Goal: find the pressure that brings the density of MnSnO3 (R-3) to 6.169 g/cm³, give or take 0.010 g/cm³. Method: PBEsol, code: VASP. Runs are possible only at 0, 2.5, 5 and 7.5 GPa.

We start at 7.5 GPa and get 6.447 g/cm³.
Our last value was too high, and since pressure raises the density, we know where to look next. The run at 2.5 GPa gives 6.262 g/cm³.
The linear estimate from the two latest results is about 0.0 GPa. At 0 GPa, the nearest available setting, the result is 6.163 g/cm³.
This is close enough to the target of 6.169 g/cm³, and the search stops after three runs.